Here the question is which crystal among 15 crystals of space group I-4 reaches a band gap of 2.9 eV, within 0.2 eV. We calculate the band gap candidate by candidate with PBE in Quantum ESPRESSO 7.5. The table below lists the mean nearest-neighbour distance of every candidate, taken from earlier calculations.

| candidate | mean nearest-neighbour distance (Å) |
|---|---|
| HfZn4SiO8 | 1.850 |
| Al2AsPO8 | 1.650 |
| LiMnPO4 | 1.699 |
| CaLa4CdSe8 | 2.946 |
| TaReSb2O8 | 1.961 |
| AlAsO4 | 1.725 |
| NaInW2O8 | 1.909 |
| SrCaWMoO8 | 1.916 |
| ZrHfSi2O8 | 1.746 |
| SiGeSn2O8 | 1.791 |
| SiSnSe4 | 2.346 |
| Si4GePbN8 | 1.780 |
| Ag2GePbSe4 | 2.558 |
| Zn2SiGeP4 | 2.309 |
| ScZrTiTaO8 | 1.981 |

Earlier results for crystals of space group I-4 show that those with a larger mean nearest-neighbour distance mostly have a smaller band gap, and we use this to guide the choice of candidates.

Our first choice is ZrHfSi2O8. Its band gap is 4.3 eV.

Since we are above the target, the next candidate should have a larger mean nearest-neighbour distance. We choose ScZrTiTaO8, whose mean nearest-neighbour distance is 1.981 Å, and get 2.8 eV.

This is the crystal we wanted, found after two runs.